In this exercise, the minimum direct gap of 11 crystals of three elements is calculated one at a time with PW91 in GPAW until one comes within 0.1 eV of 0.6 eV. Before these calculations, the structures had been relaxed with another method, LDA.

The mean atomic mass of each candidate is already known and is listed below:

| candidate | structure | mean atomic mass (u) |
|---|---|---|
| TiWO5 | I4mm | 44.5 |
| ScAlO3 | cubic perovskite | 24.0 |
| NaAu3S2 | Fd-3m | 113.0 |
| ScAlN2 | R-3m | 25.0 |
| GaIn2P3 | Imm2 | 65.4 |
| CdPbTe2 | P3m1 | 143.7 |
| Cd6TeSe5 | R3 | 99.7 |
| Al3As2P | Imm2 | 43.6 |
| GeSnTe2 | Cm | 111.6 |
| Zr2SiN4 | Pm | 38.1 |
| SiSe2O6 | P2_1/c | 31.3 |

To pick the next candidate, we use a trend seen in earlier results for crystals of three elements: a higher mean atomic mass mostly comes with a smaller minimum direct gap. We start with NaAu3S2. Its minimum direct gap comes out as 0.3 eV. The result is too low, so the search moves to a lower mean atomic mass. For Cd6TeSe5, with 99.7 u, the value is 0.6 eV. Since the result lies within the tolerance, the search is over and this crystal is the one sought.